We want to find, among 9 crystals of space group P4mm, a crystal with a band gap of 3.349 eV, allowing 0.100 eV either way. The band gap is calculated one candidate after another with HSE06 in VASP 6.6.1.

From earlier calculations we have the formation energy for each candidate. These values are shown below.

```
candidate  formation energy (eV/atom)
BaTiSe3                         -1.60
BaTiS3                          -1.78
CsNbO3                          -2.58
BaNbNO2                         -2.41
Sc2GaInN4                       -0.98
BaTiO3                          -3.28
NaNbO3                          -2.63
KNbO3                           -2.65
SrNbNO2                         -2.42
```

Earlier results for crystals of space group P4mm show that formation energy and band gap mostly move in opposite directions, so that a higher formation energy tends to go with a smaller value of band gap. We use this to guide the choice among the candidates.

We start with BaNbNO2, for which the calculation gives 2.863 eV.

This is too low, so we turn to a crystal with a lower formation energy: KNbO3, whose formation energy is -2.65 eV/atom. It gives 2.951 eV.

Since the result is too low, we choose BaTiO3, whose formation energy of -3.28 eV/atom is lower. The calculation gives 3.349 eV.

This crystal is therefore the one we were looking for.